The pressure at which the lattice parameter c of AlGa5As4P2 (R3) reaches 19.1336 Å, within 0.0200 Å, is determined from PET-OMAD-S+D3(BJ) calculations performed with UPET 0.3.1. No settings other than 0, 2, 4 and 6 GPa were available for the calculations.

An initial run at 0 GPa yields 19.3005 Å. Because pressure usually shortens the lattice parameters and the current value was too high, 4 GPa was chosen for the next run, giving 19.0174 Å.

From a straight line through the two most recent results, the target is expected at about 2.4 GPa. At 2 GPa, the nearest available setting, 19.1469 Å is obtained. The result falls within the tolerance, and the search was terminated at this point.